Search over strain along [100] under uniaxial stress for a chosen density of Sr2NiMoO6 (I4/m)

The question for this entry: at which strain along [100] under uniaxial stress does the density of Sr2NiMoO6 (I4/m) reach 5.794 g/cm³, within 0.004 g/cm³? We answer it with r2SCAN calculations in VASP. The setup allows runs at 0, +1, +2 and +3 % and at nothing in between.

Our first setting is 0 %. It gives 5.819 g/cm³. The current result is too high. It helps to recall that stretching a crystal usually lowers its density. Following that, we moved to +2 %, with a result of 5.767 g/cm³.

A linear estimate from the last two runs points to about +1.0 %. We run at the closest available setting, +1 %, and get 5.794 g/cm³. The result lies within the tolerance, and we stop the search at this point.